For BaHfH6 (R-3m), the aim is to locate the pressure at which the density equals 7.95 g/cm³ within 0.05 g/cm³. The runs below were done with PET-OMAD-S in UPET 0.3.1. For this question the available runs cover 0, 1.5, 3 and 6 GPa only.

The opening run is made at 0 GPa and comes out at 7.59 g/cm³. The value so far is too low, and since pressure raises the density, the next setting to try is 3 GPa, which gives 7.85 g/cm³. The last step went the right way but not far enough, so the next run is at 6 GPa, further on, and gives 8.10 g/cm³. Between the neighbouring settings 3 GPa and 6 GPa the result passes the target of 7.95 g/cm³, but neither of them lands within the tolerance. The best available is 3 GPa, which gives 7.85 g/cm³, and a straight line drawn between the two results meets the target at about 4.2 GPa.

All runs from the steps above are collected in the table below, kept in the order in which they were done.

| pressure (GPa) | density (g/cm³) |
|---|---|
| 0 | 7.59 |
| 3 | 7.85 |
| 6 | 8.10 |